AlAgO2 (P6_3/mmc): which strain along [0001] under uniaxial stress gives a band gap of 2.25 eV, to within 0.02 eV? Calculations with GLLB-SC in GPAW 26.7.0 should answer this. All crystal structures had first been relaxed with r2SCAN. We are restricted to 0, +1, +2 and +3 %. Any other setting cannot be run.

The first calculation, at 0 %, comes out at 2.62 eV. An end setting was used first and its value is too high. Only one side is left to search, and +2 % comes next, with 2.37 eV.

The last two runs, joined by a straight line, meet the target at roughly +3.0 %. Using +3 %, the nearest available, gives 2.24 eV. That meets the target of 2.25 eV within tolerance. No further runs needed.

All runs described above are listed below in the order in which they were made.

| strain (%) | band gap (eV) |
|---|---|
| 0 | 2.62 |
| 2 | 2.37 |
| 3 | 2.24 |